The task is to find, among 12 crystals that contain tantalum, a crystal whose elastic constant C11 is 308 GPa, allowing a deviation of 10 GPa. We calculate the candidates one after another with PET-OMAD-S in UPET 0.3.1.

The table below lists the formation energy of each candidate, as known from earlier calculations.

```
candidate           formation energy (eV/atom)
Ta3Ga2 (P4/mbm)                         −0.328
Ta4C3N (Pm-3m)                          −0.800
TaSi2 (P6_422)                          −0.581
TaSiC2 (I-42d)                           0.123
Ta2CdMo (Heusler)                        0.268
ZrTaSi (P4/nmm)                         −0.756
TaNb3N4 (P-6m2)                         −1.358
ZrTaV2Ge2 (P4mm)                        −0.586
Hf2TaC3 (I4/mmm)                        −0.941
TiTaAl5Mo (P4/mmm)                      −0.249
TaMoN (R3m)                             −0.672
Ta3NbC4 (P4/mmm)                        −0.676
```

Among crystals that contain tantalum, a higher formation energy has mostly gone together with a lower elastic constant C11 in earlier results. This helps us decide which candidate to try next.

We begin with Hf2TaC3. Its elastic constant C11 comes out as 471 GPa.

The result lies above the target. We therefore turn to TaSi2, which has a higher formation energy of −0.581 eV/atom, and obtain 339 GPa.

We are above the target, so we look for a higher formation energy. The choice falls on Ta3Ga2, with −0.328 eV/atom, which gives 305 GPa.

This is the crystal we were looking for, and the search ends here after three runs.